# Matching a target minimum direct gap within crystals that contain phosphorus

The aim is to find, among 12 crystals that contain phosphorus, a crystal with a minimum direct gap of 2.9 eV, to within 0.1 eV. Each candidate is calculated in turn with PBE in SIESTA 5.4.2.

I start from the volumes per atom of the candidates, which earlier calculations provide:

```
candidate,structure,volume per atom (Å³)
K2Zr2Au2PN3,Fmm2,25.1
BaCaPI,Pmm2,44.9
B5SbP4,Imm2,13.2
Ga4As3P,P-43m,23.4
Al2GaIn3As3P3,Cm,25.3
Ga5AsP4,Imm2,21.8
CdAgPO4,Cmcm,13.0
Li2MgPbP2O8,P-3,11.3
NaCdP,P6_3mc,25.6
AlIn3As2P2,Pm,26.6
AlGaSbP,Pmm2,25.6
GaInP2,Cm,24.0
```

I rely on a trend from earlier results for crystals that contain phosphorus: those whose volume per atom is larger mostly have a minimum direct gap that is smaller.

1. My first run is for NaCdP. The minimum direct gap is 0.2 eV.
2. Since the value falls short, I move to a smaller volume per atom and choose Li2MgPbP2O8 (11.3 Å³). The result is 4.8 eV.
3. From a straight line through the two latest results, the target lies near a volume per atom of 17.2 Å³. B5SbP4, with 13.2 Å³, is closest and gives 0.7 eV.
4. The result is below the target. Next is CdAgPO4, whose volume per atom is smaller at 13.0 Å³. It gives 1.6 eV.

After four runs, I find no untried candidate with a volume per atom between 11.3 Å³ and 13.0 Å³, which is the range where the results so far and the search rule place the wanted crystal. The closest result was that of CdAgPO4, at 1.6 eV.